This search looks for the biaxial strain in the (001) plane that gives Cd3Au (Cu3Au type) a density of 11.614 g/cm³ ± 0.009 g/cm³. The runs are made with PBEsol in VASP. Results can be obtained at -1.6, -0.8, 0, +0.8 and +1.6 % only.

A first calculation at 0 % yields 11.563 g/cm³.

So far the value is too low. It is known that stretching a crystal usually lowers its density. This points to −1.6 % as the next setting. The result is 11.685 g/cm³.

By a straight line through the last two results, the target lies at about −0.67 %. The nearest setting available is −0.8 %. There the result is 11.613 g/cm³.

The target is met at −0.8 %, with 11.613 g/cm³. That took three runs.